The aim is the biaxial strain in the (010) plane that brings the density of TaW3Se8 (Pmm2) to 8.898 g/cm³, within 0.030 g/cm³. Calculations with PBE+D3(BJ) in VASP answer this. Calculations are available only at -1.5, 0, +1.5 and +3 %.

Starting at 0 %, the result is 9.368 g/cm³. +1.5 % is chosen next because the value is too high and stretching a crystal usually lowers its density. It gives 9.138 g/cm³. A linear estimate from the last two runs puts the target at about +3.1 %. The nearest setting available is +3 %, which gives 8.915 g/cm³. This is within tolerance of the target, and the search ends.